### Finding the right minimum optical phonon frequency among crystals of space group Cm

Our candidates are 11 crystals of space group Cm. The goal is a minimum optical phonon frequency of 60.12 cm⁻¹, within 3.00 cm⁻¹. Each calculation uses PET-OMat-S in UPET and covers one crystal.

The table below lists the bulk modulus for every candidate, taken from earlier calculations.

\begin{tabular}{lr}
\hline
candidate & bulk modulus (GPa) \\
\hline
Ta5NbC2N4 & 292 \\
In4SbP3 & 50 \\
Ta2WMo2 & 234 \\
Ga6SbAs5 & 54 \\
In5BP6 & 67 \\
Al3Ga2As3P2 & 69 \\
Ga2InSbAs2 & 50 \\
Ta5Nb5Ge6 & 187 \\
TiNbSiGe & 128 \\
Ga2In2SbP3 & 56 \\
NbAsI & 27 \\
\hline
\end{tabular}

Earlier results for crystals of space group Cm show that those with a higher bulk modulus mostly have a higher minimum optical phonon frequency. We use this to guide the choice. Our first calculation is for Ga2InSbAs2. It gives 54.51 cm⁻¹. That is too low. So next we pick a crystal with a higher bulk modulus: In5BP6, at 67 GPa. It gives 59.88 cm⁻¹. So the search ends here, after two runs. This is the crystal we wanted.